Tuning the mean nearest-neighbour distance of AgW3 (P2/m) through the pressure

To find out at which pressure the mean nearest-neighbour distance of AgW3 (P2/m) equals 2.6768 Å to within 0.0020 Å, a series of rev-vdW-DF2 calculations was run in CP2K 2026.2. Only the settings 0, 2.5, 5 and 7.5 GPa were available for the runs.

I started with a run at 0 GPa, which gives 2.6892 Å. Physics gives a clear hint here: pressure usually brings the atoms closer together. With the value too high, the next setting to try was 5 GPa, and it produced 2.6734 Å. The target lies between the results at 0 GPa and 5 GPa, so the next run was made at 2.5 GPa, between the two, and it gives 2.6811 Å. Neither 2.5 GPa nor 5 GPa meets the tolerance, although the target of 2.6768 Å lies between their results and the two settings are neighbours. The closest result is 2.6734 Å, from 5 GPa. Drawing a straight line between both results gives about 3.9 GPa for the target.